Finding the shear strain between [100] and [001] at which KLaTi2O6 (P4/mmm) reaches a target mean nearest-neighbour distance

Question: at which shear strain between [100] and [001] does the mean nearest-neighbour distance of KLaTi2O6 (P4/mmm) reach 2.0837 Å, within 0.0006 Å? Calculations with PBEsol in VASP answer it. Runs are possible only at 0, +1.2, +2.4 and +3.6 %.

At +1.2 %, the first result is 2.0881 Å. The value lies above the target, and a single point gives no direction. We therefore try +3.6 % and get 2.0821 Å. A straight line through the last two results puts the target at roughly +3.0 %. At +2.4 %, the nearest setting available, the value is 2.0851 Å. The target, 2.0837 Å, falls between two neighbouring settings, +2.4 % and +3.6 %. Neither result lies within the tolerance, so no setting fits. +2.4 % comes nearest with 2.0851 Å. By linear interpolation, the target corresponds to about +3.0 %.